The question here is which of 11 films with (11-20) faces that contain sulfur has an ionisation energy of 5.489 eV, within 0.070 eV. The ionisation energy is calculated for one candidate at a time with PBEsol in the unnamed plane-wave code. The following table gives the mean nearest-neighbour distance of the candidates, taken from calculations made earlier.

\begin{tabular}{lrrr}
\hline
candidate & crystal structure & film & mean nearest-neighbour distance (Å) \\
\hline
MgZn4Se4S(11-20) & R3m & 4.0 Å & 2.344 \\
Mg2Zn2CdS5(11-20) & R3m & 7.9 Å & 2.329 \\
Sr4Ca6S5F10(11-20) & – & 10 Å, Sr at the surface & 2.425 \\
Zn2Cd3Se2S3(11-20) & R3m & 6.1 Å & 2.392 \\
ZnCdSeS(11-20) & R3m & 6.0 Å & 2.372 \\
Pb5TeSeS3(11-20) & R3m & 4.3 Å & 2.752 \\
KBiS2(11-20) & R-3m & 12.3 Å & 2.744 \\
Ca2SF2(11-20) & – & 10 Å, Ca at the surface & 2.367 \\
Pb3TeSeS(11-20) & P3m1 & 10.9 Å & 2.809 \\
Mg2Zn2SeS3(11-20) & P3m1 & 9.9 Å & 2.342 \\
La2MgHfSO5(11-20) & – & 11 Å, S at the surface & 2.134 \\
\hline
\end{tabular}

Since, among films with (11-20) faces that contain sulfur, the ionisation energy has mostly been lower where the mean nearest-neighbour distance is larger, the workflow takes this into account when choosing the next candidate.

For MgZn4Se4S(11-20), the first crystal calculated, the ionisation energy is 5.911 eV. This is too high, so the next candidate should have a larger mean nearest-neighbour distance. The choice is Zn2Cd3Se2S3(11-20), whose mean nearest-neighbour distance is 2.392 Å, and it gives 5.797 eV. With the last result too high, Sr4Ca6S5F10(11-20) is chosen next for its larger mean nearest-neighbour distance of 2.425 Å. Its calculation gives 4.050 eV. After three runs, the workflow stops without a crystal that meets the target of 5.489 eV. The results and the search rule both point to a mean nearest-neighbour distance between 2.392 Å and 2.425 Å, but no candidate left untried lies there. Of the crystals computed, Zn2Cd3Se2S3(11-20) came nearest, with 5.797 eV.